Objective: identify which of 13 crystals of space group P-4m2 that contain antimony has an elastic constant C12 of 41.44 GPa, within 2.00 GPa. The elastic constant C12 is calculated with PET-OMAD-S in UPET, one candidate at a time.

Known mean nearest-neighbour distances of the candidates, from earlier calculations, are as follows.

```json
[
  {"candidate": "AlGa2Sb4As", "mean nearest-neighbour distance (Å)": 2.68},
  {"candidate": "In2SbN", "mean nearest-neighbour distance (Å)": 2.38},
  {"candidate": "Ga6BiSb5", "mean nearest-neighbour distance (Å)": 2.65},
  {"candidate": "GaAlSb2", "mean nearest-neighbour distance (Å)": 2.65},
  {"candidate": "In3CuSb2S2", "mean nearest-neighbour distance (Å)": 2.56},
  {"candidate": "AlGa3Sb4", "mean nearest-neighbour distance (Å)": 2.65},
  {"candidate": "Al2SbAs", "mean nearest-neighbour distance (Å)": 2.53},
  {"candidate": "InBSb2", "mean nearest-neighbour distance (Å)": 2.46},
  {"candidate": "Al3InSb4", "mean nearest-neighbour distance (Å)": 2.69},
  {"candidate": "InAlSb2", "mean nearest-neighbour distance (Å)": 2.71},
  {"candidate": "AlIn3Sb4", "mean nearest-neighbour distance (Å)": 2.77},
  {"candidate": "Al2Ga2SbAs3", "mean nearest-neighbour distance (Å)": 2.49},
  {"candidate": "Al4SbP2N", "mean nearest-neighbour distance (Å)": 2.25}
]
```

Within crystals of space group P-4m2 that contain antimony, earlier results link a larger mean nearest-neighbour distance to a lower elastic constant C12 in most cases. The selection relies on this.

The search starts with Al3InSb4, which gives 19.94 GPa. To raise the value, a crystal with a smaller mean nearest-neighbour distance is taken: Al2SbAs, at 2.53 Å. Its result is 23.28 GPa. The last value is too low. Moving to a smaller mean nearest-neighbour distance, the next candidate is In2SbN, with 2.38 Å. It gives 79.98 GPa. Joining the last two results by a straight line gives a mean nearest-neighbour distance of roughly 2.48 Å for the target. The closest candidate left is Al2Ga2SbAs3, with 2.49 Å. It gives 23.85 GPa. By a linear estimate from the last two results, the target lies at a mean nearest-neighbour distance near 2.46 Å. InBSb2, at 2.46 Å, is the closest remaining candidate and gives 42.08 GPa. The target of 41.44 GPa is met by this crystal, and the search stops here.